The question is which of 16 crystals of space group P4/mmm has a formation energy of −0.48 eV/atom, within 0.10 eV/atom. The formation energy was calculated for one candidate at a time, with revPBE in SIESTA. The candidates and their known mean atomic masses are as follows.

```
candidate  mean atomic mass (u)
InNi6Sn                   73.21
Ti3NbN4                   36.57
ZrHfPb2O6                 78.01
NaInO                     51.27
Na2TaNbO6                 41.58
Ba2TiPbO6                 62.57
TiTaC2                    63.21
TiNbRu2                   85.73
CsCd4As3                 100.91
Zr2SnPbO6                 60.44
InAg6Sn                  110.09
InAu6Sn                  176.92
FeNi                      57.27
TiWC2                     63.93
InCu6Sn                   76.85
Ba2TiNbO6                 51.14
```

For crystals of space group P4/mmm, previous results indicate that the mean atomic mass and the formation energy tend to rise together: where the mean atomic mass is higher, the formation energy is mostly higher as well. This informs the order of candidates. The calculation for Na2TaNbO6, the first candidate, gives −2.49 eV/atom. Too low, so CsCd4As3 was next, as its mean atomic mass of 100.91 u is higher. The result was −0.29 eV/atom. Draw a straight line through the last two points. It reaches the target at a mean atomic mass of roughly 95.79 u. TiNbRu2, at 85.73 u, is the closest match left. It gives −0.49 eV/atom. This is close enough: TiNbRu2 gives −0.49 eV/atom, so no further candidates were calculated.